At what shear strain between [001] and [010] does the minimum direct gap of Ti2SnPb3O9 (Cm) come to 2.36 eV, within 0.01 eV? The runs below, done with PBE in CP2K, answer this. The relaxation of the structures was done separately, with r2SCAN, before these calculations. I should say that runs are possible at 0, +1.5, +3 and +4.5 % and at nothing in between.

Starting at 0 %, the result was 2.54 eV. The first run was at one end of the available settings, and its result came out too high. That leaves only the settings on one side, so the next run used +1.5 %, which gives 2.52 eV. That step went the right way but not far enough, so the next run was at +4.5 %, further on. It gave 2.36 eV. That meets the target within the tolerance, so there was no need to go further. In all, the search used three runs.